## A search among crystals of space group Pm for a crystal with a given mean nearest-neighbour distance

Aim of this experiment: find, among 15 crystals of space group Pm, one with a mean nearest-neighbour distance of 1.868 Å (tolerance 0.040 Å). Method: rVV10 in VASP, one candidate after the other.

We already know the mean atomic mass of all candidates, as listed here.

```
candidate,mean atomic mass (u)
NbSO,47
Ga2TeSe,87
Ni3PtSi3Ge,66
ZrPtP2Br2,85
ReMoTe4,132
WMo3O12,41
Ag2C2SN2O,39
Pb4Te2SeS,149
Ti3WSi4,55
Ge4TeSeS2,70
MoTeO6,40
HfMoTe4,131
Sn4TeSeS2,93
Nb2S3O,50
Ge4Se3S,70
```

For crystals of space group Pm, earlier results indicate that the mean nearest-neighbour distance is mostly larger when the mean atomic mass is higher. The next candidate is chosen with this in mind.

For Ni3PtSi3Ge, the first candidate, the mean nearest-neighbour distance is 2.357 Å. Too high. The next candidate should have a lower mean atomic mass, so we take Ag2C2SN2O, whose mean atomic mass is 39 u. Result: 1.486 Å. The last two results, on a straight line, point to a mean atomic mass of roughly 51 u. Among those left, Nb2S3O is closest (50 u). Result: 2.293 Å. Since we are above the target, we move to a lower mean atomic mass. MoTeO6, at 40 u, gives 1.849 Å. That meets the target of 1.868 Å, so the search stops with this crystal.